For RbAu (CsCl type), we seek the biaxial strain in the (001) plane that brings the volume per atom to 32.7 Å³, allowing a deviation of 0.1 Å³. The values come from GPAW 26.7.0 calculations with r2SCAN. Calculations are available at -4.5, -3, -1.5 and 0 % and at no other settings.

A first calculation is made at 0 % and returns 34.5 Å³. It is known that stretching a crystal usually gives it more volume. Given a value that is too high, the search turns to -1.5 %, where the result is 33.9 Å³. According to a straight line through the two most recent results, the target lies at about -4.5 %. Since the nearest setting available is -4.5 %, the next run is made there and gives 32.8 Å³. This lies within the tolerance of the target, and the search ends after three runs.